### Matching a wanted maximum zone-centre phonon frequency without LO shift among crystals of space group I4/mmm

The question is which of 10 crystals of space group I4/mmm has a maximum zone-centre phonon frequency without LO shift of 221.5 cm⁻¹, within 20.0 cm⁻¹. The maximum zone-centre phonon frequency without LO shift is calculated with PBEsol in SIESTA, for one candidate at a time.

The table below lists the mean atomic mass of each candidate. These values are already known.

| candidate | mean atomic mass (u) |
|---|---|
| CsZn2Al2 | 63.5 |
| NaZn2Al2 | 41.5 |
| Na4LiBr5 | 49.8 |
| BaLi2Ta2O7 | 52.1 |
| KZn2Al2 | 44.8 |
| RbZn2Al2 | 54.0 |
| TiAl3 | 32.2 |
| CuPdSn | 96.2 |
| SrC2 | 37.2 |
| Na2MgF4 | 20.9 |

Among crystals of space group I4/mmm, the mean atomic mass and the maximum zone-centre phonon frequency without LO shift mostly move in opposite directions. So a higher mean atomic mass points to a lower maximum zone-centre phonon frequency without LO shift. This guides the next choice.

SrC2 is the first candidate. Its maximum zone-centre phonon frequency without LO shift is 1839.3 cm⁻¹. The value is too high. So the search moves to a higher mean atomic mass. The next candidate is CuPdSn (96.2 u), which gives 212.6 cm⁻¹. This crystal fits. Two runs were made in all.